## Finding the biaxial strain in the (100) plane that gives Ti4CN3 (Cmmm) the wanted in-plane stress

Which biaxial strain in the (100) plane gives Ti4CN3 (Cmmm) an in-plane stress of 1.879 GPa, within 0.400 GPa? Calculations with GFN1-xTB in tblite 0.8.0 settle this. The workflow accepts only -1, -0.5, +0.5 and +1 % as settings, so the answer has to come from this list.

Our first run uses −1 % and returns −4.271 GPa.

The current value is too low. Physics tells us that more stretching needs more tensile stress. On that basis we pick +0.5 % next and get 2.107 GPa. The result falls within the tolerance, and we stop after two runs.